**Adjusting biaxial strain in the (001) plane to reach a specified band gap in MgZn2CdTe4 (Cm)**

For MgZn2CdTe4 (Cm), the biaxial strain in the (001) plane is varied until the band gap comes to 1.997 eV, within 0.002 eV. The calculations use HSE06@PBE in GPAW 26.7.0. The structures used here come from an earlier relaxation with r2SCAN. Calculations are limited to -1.5, -0.75, 0, +0.75 and +1.5 %.

Starting at +1.5 % gives 1.903 eV. The value from the first run, taken at a range limit, is under the target. The search continues on the one open side with +0.75 %, which gives 1.977 eV. The last step went in the right direction but not far enough. The next run, at 0 %, goes further and gives 1.998 eV. That meets the target of 1.997 eV. Search complete.